**Finding the right biaxial strain in the (001) plane for a target density in ZnAgPt2 (P4/mmm)**

At which biaxial strain in the (001) plane does the density of ZnAgPt2 (P4/mmm) come to 15.131 g/cm³, within 0.010 g/cm³? I tried to answer this with PBE calculations in VASP. The settings available to me were limited to -3, -2, -1 and 0 %.

At 0 %, the result is 14.931 g/cm³.
So far the value was too low. It is well established that stretching a crystal usually lowers its density, so the next setting to try was -2 %, and it gave 15.126 g/cm³.
That is close enough to the target of 15.131 g/cm³, so the search ends after two runs.